We look for the biaxial strain in the (11-20) plane that brings the mean nearest-neighbour distance of Ge3Sn (P3m1) to 2.5011 Å, within 0.0009 Å, calculating each setting with LDA in VASP. The settings available for the runs are 0, +0.5, +1 and +1.5 %, and no others.

Run one is at +1.5 %. It gives 2.5072 Å.

The value so far is too high. Since stretching a crystal usually moves its atoms apart, we move to +1 %, which gives 2.5009 Å. The result matches the target within the tolerance, so we stop here.